## A crystal with a chosen linear thermal expansion coefficient at 300 K among crystals that contain yttrium

I ask which of 15 crystals that contain yttrium has a linear thermal expansion coefficient at 300 K of 15 ×10⁻⁶/K, within 1 ×10⁻⁶/K, and calculate the linear thermal expansion coefficient at 300 K for one candidate at a time with PET-OMAD-S in UPET 0.3.1.

From earlier calculations, the candidates have the bulk moduli shown here.

```
candidate     structure  bulk modulus (GPa)
YAgSb2           P4/nmm               70.78
YAg2             I4/mmm               83.42
Na3LuY2S6          C2/m               45.30
Y2AsPO8           I-4m2              134.96
Y4As3P            Pm-3m               84.56
YVO4           I4_1/amd              133.37
YZnPb      half-Heusler               54.61
CsYTe2             R-3m               28.25
YMg2B6             R-3m              154.67
Y3InC             Pm-3m               78.74
Y3Mg2Tl           P-3m1               46.56
YScN2               R3m              126.30
YGaN2             P-4m2              135.92
RbYS2              R-3m               44.36
YNi2B2C          I4/mmm              190.73
```

Earlier results for crystals that contain yttrium show that those with a higher bulk modulus mostly have a smaller linear thermal expansion coefficient at 300 K, and I use this to guide the choice.

YScN2 comes first and gives 3 ×10⁻⁶/K. The value falls short of the target. Next comes Y3Mg2Tl, with a lower bulk modulus of 46.56 GPa, and it gives 16 ×10⁻⁶/K. This crystal meets the target of 15 ×10⁻⁶/K, so the search ends here.